Worked exercise: using PET-OMat-S in UPET 0.3.1, determine the biaxial strain in the (0001) plane for which the mean nearest-neighbour distance of TiTa6 (R-3) equals 2.8012 Å to within 0.0040 Å. Runs are available at 0, +0.75, +1.5 and +2.25 % only, so the answer must be sought among these settings.

The first run, at +0.75 %, gives 2.8247 Å. Too high so far. To learn which way the value moves, we add a run at +1.5 %, which yields 2.7988 Å. That result is close enough to the target of 2.8012 Å, and the search ends after two runs. Interpolated between the runs, the setting for exactly 2.8012 Å comes out at about +1.431 %.